Setting the density of LiZnPS4 (I-4) by varying the biaxial strain in the (001) plane

Our question concerns LiZnPS4 (I-4): which biaxial strain in the (001) plane yields a density of 2.86 g/cm³ within 0.01 g/cm³? We proceed by running LDA calculations in SIESTA 5.4.2. Since calculations could be done at -4.5, -3, -1.5 and 0 % only, the question must be answered among these values.

At 0 %, the starting point, the result is 2.77 g/cm³. Because stretching a crystal usually lowers its density and the current value is too low, the search moves to −3 %. The result there is 2.82 g/cm³. The linear estimate from the last two runs is about −5.4 %. The nearest setting we can use is −4.5 %, giving 2.86 g/cm³. We have thus reached 2.86 g/cm³ within the tolerance, and the search finishes here.